The task is to find, among 12 crystals of space group P-3m1 that contain tellurium, one whose bulk modulus is 36.0 GPa within 0.6 GPa. Calculations use rVV10 in the unnamed code, one crystal at a time.

Known formation energy of the candidates, from earlier calculations, is listed below.

| candidate | formation energy (eV/atom) |
|---|---|
| ZrTeSe | -1.072 |
| PtTeSe | -0.322 |
| VCrTe4 | -0.183 |
| PtSn3Te8 | -0.167 |
| GeBi2Sb2Te7 | -0.161 |
| Sc4GeTe7 | -0.963 |
| Sc2Ge2Te5 | -0.666 |
| W2Te3Se | -0.072 |
| Y2Ge2Te5 | -0.775 |
| CdSb4Te7 | -0.151 |
| Zr2Te3Se | -0.951 |
| Ge2Sb2Te5 | -0.113 |

The choice is guided by earlier results for crystals of space group P-3m1 that contain tellurium: where the formation energy is higher, the bulk modulus is mostly higher as well.

VCrTe4 is run first and yields 38.9 GPa. Too high. Next comes PtTeSe, with a lower formation energy of -0.322 eV/atom, giving 54.6 GPa. For PtTeSe, the result moved away from the target. Formation energy does not tell the whole story, so the search continues. Because the last value is too high, ZrTeSe is chosen next for its lower formation energy of -1.072 eV/atom, yielding 31.8 GPa. Joining the last two results by a straight line points to a formation energy of about -0.934 eV/atom. Among the rest, Zr2Te3Se, at -0.951 eV/atom, is closest. Its result is 29.4 GPa. The result for Zr2Te3Se moved away from the target, against the rule of thumb. Formation energy is not all that counts. The search goes on. To bring the value up, Sc2Ge2Te5 follows, whose formation energy of -0.666 eV/atom is higher. Result: 36.0 GPa. This is the crystal that was sought, and the search ends.